# Tuning the mean nearest-neighbour distance of Li2AgHF2 (P-3m1) by biaxial strain in the (0001) plane

We want the biaxial strain in the (0001) plane at which Li2AgHF2 (P-3m1) has a mean nearest-neighbour distance of 2.0850 Å, to within 0.0010 Å. To find it we run PBE+D3(BJ) in CP2K at several settings. Only -2.25, -1.5, -0.75 and 0 % are available as settings for a run.

We start at -2.25 % and get 2.0699 Å. The current result is too low. It helps to recall that stretching a crystal usually moves its atoms apart. Following that, we moved to -1.5 %, with a result of 2.0775 Å. Fitting a straight line to the last two runs gives an estimate of about -0.76 %. We take -0.75 %, as close as we can get, and obtain 2.0852 Å. That is close enough to 2.0850 Å to count, so the search ends after three runs.